**Search among crystals that contain boron for a specified density of states near the Fermi level**

A crystal with a density of states near the Fermi level of 0.47 states/eV per atom, within a tolerance of 0.01 states/eV per atom, is sought among 9 crystals that contain boron. Calculations are performed one crystal at a time, with r2SCAN in Quantum ESPRESSO. The crystal structures used here had previously been relaxed with PBEsol.

The mean atomic mass of each candidate is already known and is listed below.

\begin{tabular}{lr}
\hline
candidate & mean atomic mass (u) \\
\hline
Co2MoB4 (Immm) & 36.7 \\
OsB2 (P6\_3/mmc) & 70.6 \\
BaB3C5 (Amm2) & 25.5 \\
RbB3C5 (Amm2) & 19.8 \\
BP (WC type) & 20.9 \\
CoNi3B2 (Fmm2) & 42.8 \\
BN (WC type) & 12.4 \\
RuWMoB2 (Cmmm) & 80.5 \\
BP (NiAs type) & 20.9 \\
\hline
\end{tabular}

For crystals that contain boron, earlier results indicate that the density of states near the Fermi level is mostly higher where the mean atomic mass is higher. The candidates are chosen on this basis.

The search begins with BaB3C5, giving 0.07 states/eV per atom. Being below the target, the result points to a higher mean atomic mass. For OsB2 (mean atomic mass 70.6 u), the calculation gave 0.31 states/eV per atom. To bring the value up, the next pick had a higher mean atomic mass. It was RuWMoB2, whose mean atomic mass was 80.5 u, and the result was 0.67 states/eV per atom. The search was ended without a match. On the basis of the results so far and the rule that guided the search, the wanted crystal is expected to have a mean atomic mass between 70.6 u and 80.5 u, but none of the untried candidates falls in that range. The closest result was obtained for OsB2, at 0.31 states/eV per atom.